Problem: find a crystal among 14 crystals that contain indium with a heat capacity at 300 K of 22.7 J/(K·mol of atoms), within 0.2 J/(K·mol of atoms). Method: calculate the heat capacity at 300 K with PET-OMAD-S in UPET, candidate by candidate.

The following table gives the known mean atomic mass for each candidate.

```
candidate    structure  mean atomic mass (u)
GaIn3P4          P-4m2                 67.26
Ga2InP3           P3m1                 57.86
In3BP4           P-43m                 59.90
GaInP2             R3m                 61.62
AlIn3Sb4         P-4m2                107.31
Zr3InN4          Pm-3m                 55.57
ScInN2             R3m                 46.95
InCu3       Cu3Au type                 76.36
In4AsP3            R3m                 78.39
InB3P4           I-42m                 33.89
In4BiP3          I-42m                 95.15
Al3InP4          P-4m2                 39.96
AlIn2Sb2As       I-4m2                 95.84
In2PN            P-4m2                 68.66
```

For crystals that contain indium, earlier results show that mean atomic mass and heat capacity at 300 K mostly rise together: a higher mean atomic mass usually means a higher heat capacity at 300 K. The choice follows from this.

1. Our first choice is In3BP4, and its heat capacity at 300 K is 21.5 J/(K·mol of atoms).
2. Too low. A higher mean atomic mass should help, so the next candidate is InCu3, with a mean atomic mass of 76.36 u. It gives 25.0 J/(K·mol of atoms).
3. From a straight line through the two latest results, we expect the target near a mean atomic mass of 65.54 u. The nearest remaining candidate is GaIn3P4, with 67.26 u, which gives 22.6 J/(K·mol of atoms).

No further crystals need to be checked, since this one is within the tolerance of the target.